The aim is to find, among 15 crystals of four elements, one whose formation energy is -1.64 eV/atom to within 0.10 eV/atom. Each candidate is calculated in turn with r2SCAN, using the unnamed plane-wave code.

For each candidate, the volume per atom from earlier calculations is as follows.

| candidate | volume per atom (Å³) |
|---|---|
| AlInBAs3 (Imm2) | 21.3 |
| W2MoSi4Ge2 (Fmm2) | 14.0 |
| AlGa2InAs4 (P3m1) | 24.2 |
| SrNb2PbO6 (P4/mmm) | 13.3 |
| Ga2InBi3N6 (P3m1) | 16.5 |
| Zr2Ta2ReW (C2/m) | 19.0 |
| Si5GeSnC (Cm) | 19.1 |
| Hf2SiSnO8 (I-4m2) | 11.9 |
| LiNb2AgO6 (R3) | 11.7 |
| LiGe2BiO6 (P4/mmm) | 10.5 |
| Mg2CdHg3O6 (C2/m) | 14.3 |
| YSc4GaN6 (Cmmm) | 11.7 |
| LiOsSi2O6 (Fm-3m) | 10.9 |
| TiTa3Si6Ge2 (C2) | 14.8 |
| TiTaNb2C4 (P2/m) | 11.0 |

Past results for crystals of four elements point the way: a larger volume per atom has mostly come with a higher formation energy, and the choice follows from that.

The search begins with Mg2CdHg3O6. Its formation energy is -1.40 eV/atom. The result is too high, so the next volume per atom should be smaller. W2MoSi4Ge2 has 14.0 Å³. It gives -0.20 eV/atom. This time the rule of thumb did not hold: W2MoSi4Ge2 took us further from the target. So the volume per atom is not all that matters here. The search goes on. Being too high, this points towards a smaller volume per atom. The candidate LiGe2BiO6, with a volume per atom of 10.5 Å³, gives -1.58 eV/atom. With that, the crystal we were after is found, after three runs.